The question here is which of 9 sheets that contain chlorine has an electron affinity of 6.90 eV, within 0.06 eV. We calculate the electron affinity for one candidate at a time with rVV10 in VASP.

For each candidate, the band gap is already known from earlier calculations:

| candidate | form | band gap (eV) |
|---|---|---|
| MnZnCl4 | single layer | 1.7 |
| CoCl2 | 3 layers | 0.5 |
| CdNiCl4 | single layer | 1.4 |
| Sc2CCl2 | 2 layers | 0.9 |
| CaCl2O4 | single layer | 2.7 |
| MnNiBr2Cl2 | single layer | 0.2 |
| FeCl3 | 2 layers | 0.3 |
| TiGaCl6 | 2 layers | 0.3 |
| MnCl3 | 2 layers | 0.4 |

In earlier results for sheets that contain chlorine, the crystals with a smaller electron affinity were mostly the ones with a larger band gap, so we use the band gap to guide the search.

Our first calculation is for MnZnCl4. The result is 4.73 eV. The result is below the target, so we move to a smaller band gap and try FeCl3, at 0.3 eV. It gives 6.94 eV. This is close enough to the target of 6.90 eV, so the search ends with this crystal after two runs.